A crystal with an electron affinity of 3.954 eV (tolerance 0.100 eV) is sought among 12 films that contain sulfur. Each candidate is calculated in turn, using PBE in CP2K 2026.2. The calculations used structures previously relaxed with r2SCAN.

From earlier calculations, the band gap is available for every candidate. These values are tabulated below.

```
candidate	crystal structure	film	band gap (eV)
Hg5Te2S3(11-20)	R3m	4.4 Å	1.6
ZnPbSeS(10-10)	P6_3mc	3.4 Å	1.5
BaCSNCl(010)	P2_1/m	9.3 Å	4.0
KYS2(11-20)	R-3m	6.1 Å	1.8
AgGaS2(110)	I-42d	8.2 Å	1.8
MgCdS2(11-20)	P3m1	12.2 Å	2.3
Ag3PS4(100)	Pmn2_1	3.8 Å	1.6
GaCuS2(110)	I-42d	9.4 Å	1.4
CsLiS(11-20)	P6_3/mmc	8.5 Å	2.1
BaNa2S2(11-20)	P-3m1	6.8 Å	1.9
PbSO3(010)	P2_1/m	5.3 Å	3.4
CdPbSeS(11-20)	P3m1	4.1 Å	0.8
```

The selection was guided by earlier results for films that contain sulfur, according to which those with a larger band gap mostly have a smaller electron affinity. The search begins with ZnPbSeS(10-10), which gives 3.757 eV. This is too low, so a crystal with a smaller band gap is taken next: GaCuS2(110), with 1.4 eV. It gives 3.929 eV. This result meets the target of 3.954 eV, so the crystal sought has been found, after two runs.